## Picking out a crystal of wanted band gap from crystals of space group R-3m that contain nitrogen

The goal is a band gap of 1.793 eV, within 0.100 eV, among 13 crystals of space group R-3m that contain nitrogen. Each candidate is calculated in turn, using LAK in VASP 6.6.1. Before these calculations, the crystal structures were relaxed with PBEsol. The candidates and their known mean atomic masses are as follows.

```json
[
  {"candidate": "TiTaNb2N4", "mean atomic mass (u)": 58.83},
  {"candidate": "Sc3Al2N5", "mean atomic mass (u)": 25.89},
  {"candidate": "Hf3Ge3N8", "mean atomic mass (u)": 61.82},
  {"candidate": "Hf3TiN4", "mean atomic mass (u)": 79.92},
  {"candidate": "Al4GaN5", "mean atomic mass (u)": 24.77},
  {"candidate": "NbCrN2", "mean atomic mass (u)": 43.23},
  {"candidate": "Sc4AlN5", "mean atomic mass (u)": 27.68},
  {"candidate": "YSc4N5", "mean atomic mass (u)": 33.88},
  {"candidate": "HfTaNb2N4", "mean atomic mass (u)": 75.16},
  {"candidate": "Fe2NF", "mean atomic mass (u)": 36.17},
  {"candidate": "Sc3In2N5", "mean atomic mass (u)": 43.45},
  {"candidate": "Y2AlGa2N5", "mean atomic mass (u)": 41.43},
  {"candidate": "Si3Ge3N8", "mean atomic mass (u)": 29.59}
]
```

The choice is guided by earlier results for crystals of space group R-3m that contain nitrogen: where the mean atomic mass is higher, the band gap is mostly smaller. We start with Si3Ge3N8, which gives 3.600 eV. Too high. Moving to a higher mean atomic mass, we try TiTaNb2N4 (58.83 u) and get 0.000 eV. The linear estimate from the last two results is a mean atomic mass of about 44.27 u. Sc3In2N5, with 43.45 u, is nearest among those left and gives 1.820 eV. The search is therefore over: this crystal meets 1.793 eV.